Finding the pressure that gives Sr2AlSbO6 (Fm-3m) a chosen lattice parameter a

At which pressure does the lattice parameter a of Sr2AlSbO6 (Fm-3m) reach 7.64 Å, within 0.01 Å? Calculations with PBE in Quantum ESPRESSO answer this. The available settings are 0, 5, 10, 15 and 20 GPa, and no others can be run.

The first setting is 0 GPa, and it gives 7.87 Å.

So far the result is too high. It is known that pressure usually shortens the lattice parameters. This points to 5 GPa as the next setting, which gives 7.79 Å.

A linear estimate from the last two runs points to about 14.4 GPa. The closest setting on offer is 15 GPa. It gives 7.66 Å.

That step went the right way, though not far enough. A run at 20 GPa, further in the same direction, gives 7.60 Å.

The target of 7.64 Å lies between the results for 15 GPa and 20 GPa, which are neighbouring settings. Neither result is within the tolerance. The closer one is 15 GPa, with 7.66 Å. A straight line between the two results reaches the target at about 16.7 GPa.